The question is at which pressure the mean nearest-neighbour distance of VC (rock salt) reaches 2.053 Å, within 0.001 Å. I answered it with PBE calculations in CP2K. The set of possible settings is fixed: 0, 3, 6 and 12 GPa.

At 0 GPa, the first calculation gives 2.077 Å. So far the value is too high. The next setting follows from the fact that pressure usually brings the atoms closer together, which points to 3 GPa. Its result is 2.071 Å. A straight line through the last two runs reaches the target at about 12.0 GPa. The nearest available setting is 12 GPa, which gives 2.053 Å. That meets the target within the tolerance, and the search ends there.